This section searches 17 crystals that contain gallium for a crystal with an elastic constant C11 of 332.06 GPa, to within 10.00 GPa. Each candidate in turn is calculated in SIESTA with vdW-DF-cx.

Values of the volume per atom, known from earlier calculations, are available for all candidates and are gathered below.

| candidate | structure | volume per atom (Å³) |
|---|---|---|
| GaInS2 | P-6m2 | 23.9 |
| Ga3InTe2Se2 | P3m1 | 28.9 |
| Sc2GaInS6 | R3 | 20.7 |
| GaTlSb2 | P-4m2 | 33.6 |
| GaS | R-3m | 22.0 |
| GaInTe2 | P-6m2 | 33.0 |
| Sc2GaInSe6 | R3 | 24.1 |
| AlGa2Sb3 | I-4m2 | 29.7 |
| GaAgTe2 | P-4m2 | 30.7 |
| GaN | wurtzite | 11.7 |
| Ga4SbN3 | P-43m | 15.5 |
| GaIn3Sb2As2 | R3m | 30.8 |
| GaInS2 | P6_3mc | 23.9 |
| Ga4AsN3 | P-43m | 14.3 |
| AgGaS2 | P-4m2 | 21.5 |
| ScGa3 | Cu3Au type | 17.1 |
| Sc2AlGaN4 | P4/mmm | 10.4 |

In the search that follows, one guide is the trend seen earlier for crystals that contain gallium: where the volume per atom is larger, the elastic constant C11 is mostly lower.

A first calculation, for GaTlSb2, yields an elastic constant C11 of 66.14 GPa. With the last value too low, Ga4AsN3 is taken next, as its volume per atom (14.3 Å³) is smaller. The calculation yields 176.47 GPa. The result lies below the target. The next candidate therefore has a smaller volume per atom, namely Sc2AlGaN4 at 10.4 Å³, and gives 455.55 GPa. A straight line through the last two results puts the target at a volume per atom of about 12.1 Å³. Of the crystals left, GaN comes nearest, at 11.7 Å³, and gives 332.86 GPa. That matches the target of 332.06 GPa within the tolerance, so this is the crystal that was looked for.